## Picking a crystal by its band gap from crystals that contain selenium

Here we have 13 crystals that contain selenium, and we look for one with a band gap of 2.133 eV, within 0.100 eV. The band gap is calculated for one candidate at a time with DD-PBE0 in the unnamed plane-wave code. Keep in mind that the structures were first relaxed with r2SCAN, and only then were the values calculated with another method.

Before we start, the table shows the known mean atomic mass of every candidate.

```
candidate,structure,mean atomic mass (u)
AlCuSe2,I-42d,62.12
Mg3SeS2,Cmcm,36.00
ZnAlPSe,R3m,50.58
Ga2Se2S,Imm2,65.89
In2Se2S,Imm2,83.93
Zn2SeS,I-42d,60.45
TeSeO6,R-3,37.82
Mg6SeS5,P-62m,32.09
SeO3,R-3c,31.74
Mg6Se5S,P-62m,47.73
ZnInAsSe,R3m,83.52
Mg2SeS,I-42d,39.91
AlGaSe5,I-4,70.22
```

Earlier results tell us something useful about crystals that contain selenium: when the mean atomic mass is higher, the band gap is mostly smaller. This guides which candidate we pick.

1. Our first candidate, ZnAlPSe, gives 2.978 eV.
2. Since the result is too high, the next candidate should have a higher mean atomic mass. We take AlCuSe2 (62.12 u) and get 2.099 eV.

We have found our crystal, so the search is finished.